# A screen of crystals of space group Imm2 for a chosen minimum direct gap

We have 10 crystals of space group Imm2. We want one whose minimum direct gap is 2.58 eV, give or take 0.07 eV. The minimum direct gap comes from r2SCAN calculations in VASP 6.6.1, one crystal after another. Earlier calculations give the mean nearest-neighbour distance of each candidate:

| candidate | mean nearest-neighbour distance (Å) |
|---|---|
| YScAlN3 | 2.157 |
| Zn5Te2Se2S | 2.477 |
| Zn3Te2Se | 2.523 |
| Cd3Te2Se | 2.722 |
| Ta3N5 | 2.018 |
| Ca3ZnO4 | 2.169 |
| Ge2N2O | 1.803 |
| Zn2PbTe2Se | 2.654 |
| Hg2PbTe2Se | 2.827 |
| YGaInN3 | 2.212 |

For crystals of space group Imm2, a larger mean nearest-neighbour distance mostly means a smaller minimum direct gap. We use this to choose the next candidate.

The search begins with Cd3Te2Se, which gives 0.98 eV. Below the target. Next candidate: Ca3ZnO4, with a smaller mean nearest-neighbour distance of 2.169 Å. Result: 2.72 eV. From a straight line through the two most recent points, a mean nearest-neighbour distance of about 2.213 Å is expected to meet the target. Among those left, YGaInN3 (2.212 Å) is nearest, and its result is 1.17 eV. Result: no match. By the search rule and the data so far, the mean nearest-neighbour distance should lie between 2.169 Å and 2.212 Å. The remaining candidates all fall outside this range. Closest result: Ca3ZnO4, with 2.72 eV.